**A search over crystals of space group Pm for a given Debye temperature**

The task is to find, among 11 crystals of space group Pm, a crystal with a Debye temperature of 302 K, within 10 K. Candidates are calculated one after another with PET-OMat-S+D3(BJ) in UPET.

Values of the mean nearest-neighbour distance from earlier calculations are available for all candidates and are listed below.

<table>
<tr><th>candidate</th><th>mean nearest-neighbour distance (Å)</th></tr>
<tr><td>In4SbAsP2</td><td>2.6007</td></tr>
<tr><td>Al4SbAsP2</td><td>2.4116</td></tr>
<tr><td>Ga4SbAsP2</td><td>2.4070</td></tr>
<tr><td>Al2In2SbAsP2</td><td>2.4756</td></tr>
<tr><td>Sc6AlInN8</td><td>2.1947</td></tr>
<tr><td>Zn3HgSeS3</td><td>2.3810</td></tr>
<tr><td>Zn3Cd3Te4S2</td><td>2.5460</td></tr>
<tr><td>Al3InSbAsP2</td><td>2.4297</td></tr>
<tr><td>Si2Ge3SnN8</td><td>1.7993</td></tr>
<tr><td>Cd3Hg3Te4S2</td><td>2.6886</td></tr>
<tr><td>Zn2TeSe</td><td>2.4996</td></tr>
</table>

In earlier results for crystals of space group Pm, the mean nearest-neighbour distance and the Debye temperature mostly move in opposite directions: a larger mean nearest-neighbour distance goes with a lower Debye temperature. This is used to select the next candidate. The search opens with Al3InSbAsP2. Its Debye temperature is 340 K. The value is above the target, which points to a larger mean nearest-neighbour distance. Accordingly, Zn2TeSe (mean nearest-neighbour distance 2.4996 Å) is calculated and gives 238 K. A linear estimate from the last two results suggests a mean nearest-neighbour distance of about 2.4557 Å. The closest remaining candidate is Al2In2SbAsP2, at 2.4756 Å, which yields 296 K. This crystal is therefore the one that was sought, and the search ends here.